Which of 14 crystals of three elements has a minimum direct gap of 1.07 eV, within 0.20 eV? To answer this, the minimum direct gap was calculated for one candidate at a time with revPBE in GPAW. Before these calculations, the structures had been relaxed with PBEsol.

For each candidate, the known mean atomic mass is given in the following table.

```
candidate         structure  mean atomic mass (u)
Ga5InP6                  Cm                  54.1
AlGaO3                  R3c                  28.9
Ga5BP6                   Cm                  45.4
Ca3ZnF8                Cmmm                  28.1
CsAgO                I4/mmm                  85.6
La3YO6                 P3m1                  60.2
HfSn2O6              I4/mmm                  56.9
HfPbO3     cubic perovskite                  86.7
Si2N2O               Cmc2_1                  20.0
La3ScO6                P3m1                  55.8
Zr3SiO8                P2/m                  35.8
SiSnC2                 P3m1                  42.7
BaTiO3                  R3m                  46.6
Ga3As2P                Imm2                  65.0
```

Among crystals of three elements, a higher mean atomic mass has mostly gone with a smaller minimum direct gap in earlier results, and the choice of candidates follows this trend.

The search opens with Zr3SiO8, whose minimum direct gap comes out at 2.73 eV. As the value is above the target, HfSn2O6 is chosen next for its higher mean atomic mass of 56.9 u, and it gives 1.19 eV. The search thus ends with this crystal, which meets the target within the tolerance.